Share of Te replaced by S needed for a given formation energy of Mg3CdTe3Se (Pmm2)

The question is at which share of Te replaced by S the formation energy of Mg3CdTe3Se (Pmm2) reaches -0.90 eV/atom, within 0.02 eV/atom. Calculations with PBEsol in VASP answer it. Runs are available only at 0, 33.3, 66.7 and 100 %.

At 0 %, the first run gives -0.77 eV/atom. The starting setting was the most extreme one available. Its value exceeded the target. Settings on the far side do not exist, so the search moved the other way. With 66.7 %, the value is -1.01 eV/atom.

A straight line through the last two runs reaches the target at about 36 %. The nearest available setting is 33.3 %. It gives -0.90 eV/atom. The search finished after three runs. The last result is within the tolerance.

The following table gives every run from the text above. The rows follow the order of the runs.

```
share replaced (%)  formation energy (eV/atom)
0                                        -0.77
66.7                                     -1.01
33.3                                     -0.90
```